I looked for a crystal among 12 crystals of two elements whose Fermi velocity is 5.066 ×10⁵ m/s to within 0.100 ×10⁵ m/s, computing one at a time with LDA+SOC in GPAW 26.7.0. The structures were relaxed with PBE+D3(BJ) beforehand. Each candidate's mean atomic mass is known in advance:

| candidate | mean atomic mass (u) |
|---|---|
| SnTe2 (CdI2 type) | 124.64 |
| WGe2 (I4/mmm) | 109.70 |
| PtSe2 (CdI2 type) | 117.67 |
| WAs2 (I4/mmm) | 111.23 |
| TiSe2 (CdI2 type) | 68.60 |
| PdTe2 (CdI2 type) | 120.54 |
| WP2 (I4/mmm) | 81.93 |
| TiTe2 (CdI2 type) | 101.02 |
| MoS2 (CdI2 type) | 53.36 |
| ZrTe2 (CdI2 type) | 115.47 |
| TaS2 (R-3m) | 81.69 |
| HfTe2 (CdI2 type) | 144.56 |

Among crystals of two elements, those with a higher mean atomic mass have mostly had a higher Fermi velocity in earlier results. That guides which candidate to try. First candidate MoS2, result 3.809 ×10⁵ m/s. As the value fell short of the target, TaS2, whose mean atomic mass is higher at 81.69 u, was calculated next and gave 5.118 ×10⁵ m/s. This hits the target: TaS2 at 5.118 ×10⁵ m/s, after two runs in total.